**Adjustment of biaxial strain in the (001) plane to set the volume per atom of LaCuSeO (P4/nmm)**

Problem: find the biaxial strain in the (001) plane at which the volume per atom of LaCuSeO (P4/nmm) reaches 17.07 Å³ within 0.02 Å³. The volume per atom is calculated with PBEsol in VASP. Runs can be performed at -2.4, -1.6, -0.8 and 0 %, and at no other setting.

The search begins at 0 %, where the value obtained is 17.43 Å³.
It is known that stretching a crystal usually gives it more volume. With the present value too high, the next run uses -1.6 % and gives 17.20 Å³.
A straight line through the two most recent runs puts the target at roughly -2.50 %. The next run uses -2.4 %, the closest possible setting, and yields 17.08 Å³.
With this result the target of 17.07 Å³ is reached within the tolerance, and the search stops.